# Crystals of space group Fm-3m: looking for a chosen band gap

This search covers 16 crystals of space group Fm-3m. The goal is a band gap of 5.0 eV within 0.1 eV, and we calculate candidates one at a time using PBE+U in SIESTA 5.4.2. Earlier calculations give the volume per atom of each candidate, listed below.

```json
[
  {"candidate": "Rb2NiF6", "volume per atom (Å³)": 16.782},
  {"candidate": "Cs2NaBiF6", "volume per atom (Å³)": 19.788},
  {"candidate": "K2TaSbO6", "volume per atom (Å³)": 13.167},
  {"candidate": "K2TaBiO6", "volume per atom (Å³)": 14.276},
  {"candidate": "ZrNiF6", "volume per atom (Å³)": 16.694},
  {"candidate": "Ba2ZrTiO6", "volume per atom (Å³)": 14.168},
  {"candidate": "SrCaTi2O6", "volume per atom (Å³)": 12.234},
  {"candidate": "Cs2NaFeF6", "volume per atom (Å³)": 16.973},
  {"candidate": "K2NiF6", "volume per atom (Å³)": 14.942},
  {"candidate": "Ti2SnPbO6", "volume per atom (Å³)": 12.675},
  {"candidate": "BaSrTi2O6", "volume per atom (Å³)": 12.875},
  {"candidate": "BaTi2SnO6", "volume per atom (Å³)": 12.939},
  {"candidate": "Sr2ZrTiO6", "volume per atom (Å³)": 13.463},
  {"candidate": "HfTiPb2O6", "volume per atom (Å³)": 13.589},
  {"candidate": "K2TaNbO6", "volume per atom (Å³)": 13.023},
  {"candidate": "Ba2TiSnO6", "volume per atom (Å³)": 14.031}
]
```

For crystals of space group Fm-3m, earlier calculations suggest that the volume per atom and the band gap tend to rise together: a larger volume per atom mostly means a larger band gap. That guides which candidate to try.

To start, we calculate Ti2SnPbO6 and get 1.8 eV. Below the target. Cs2NaFeF6 has a larger volume per atom, 16.973 Å³, and gives 3.8 eV. From a straight line through the last two results, the target lies at a volume per atom of about 19.552 Å³. The best match left is Cs2NaBiF6, with 19.788 Å³, and it gives 5.0 eV. With that, the crystal we were after is found, after three runs.